Selecting one of the crystals of three elements by its bulk modulus

This search goes through 10 crystals of three elements to find a bulk modulus of 215.72 GPa within 6.00 GPa. The calculations use PET-MAD-S 1.6 in UPET, one candidate at a time.

We list the volume per atom of the candidates in the table below. The values are taken from earlier calculations.

\begin{tabular}{lr}
\hline
candidate & volume per atom (Å³) \\
\hline
LaGaRu (P4/nmm) & 23.0 \\
Ti2Al3C4 (P6\_3/mmc) & 10.8 \\
Si12GeC3 (I-4m2) & 16.1 \\
CsNa3Se6 (Cm) & 28.8 \\
Sc3Al2N5 (C2/m) & 10.2 \\
Mg4HgTe5 (R3m) & 34.1 \\
Al4CuPt (R-3m) & 16.7 \\
AlCuAg (Imma) & 15.5 \\
Na3Ag5Se4 (P-43m) & 22.8 \\
Li6Mg5Al (P3m1) & 20.1 \\
\hline
\end{tabular}

Among crystals of three elements, a larger volume per atom mostly goes with a lower bulk modulus. This is known from earlier results. We use it to choose the next candidate.

For Mg4HgTe5, the first candidate, the bulk modulus is 35.84 GPa. Too low a result calls for a smaller volume per atom. The candidate AlCuAg, at 15.5 Å³, gives 98.34 GPa. The value lies below the target. The next choice is Sc3Al2N5, with a smaller volume per atom of 10.2 Å³. It gives 212.50 GPa. The crystal therefore meets the target. No further candidates were examined.